The task is to find out at which share of Ge replaced by C the volume per atom of Si4Ge5Sn (Cm) equals 13.2 Å³, within 0.6 Å³, using calculations with PET-OMAD-S in UPET. One practical point before we go on: calculations can be done only at 0, 20, 60, 80 and 100 %.

For a start, we try 100 %, which gives 11.3 Å³. Here is what we know so far: the first run used the end of the range, and its value is too low. The remaining settings all lie on one side of it. Trying 60 % next, we get 15.1 Å³. Following a straight line through the last two runs, the target should be at about 80 %. So we try 80 %, the nearest available setting, and get 13.0 Å³. That meets the target: at 80 %, the value is 13.0 Å³. We needed three runs to get here.